Al5GaAs6 (Pmm2): which share of As replaced by P gives a lattice parameter a of 4.024 Å, to within 0.008 Å? Calculations with PBE in VASP 6.6.1 should answer this. Only 0, 16.7, 66.7, 83.3 and 100 % can be run, and nothing else is available.

Starting at 0 % gives 4.057 Å. An end setting was used first and its value is too high. Only one side is left to search, and 66.7 % comes next, with 3.947 Å.

Drawing a straight line through the last two points puts the target near 20 %. The closest setting on offer is 16.7 %. Result: 4.029 Å. Inside the tolerance, so search finished. Total: three runs.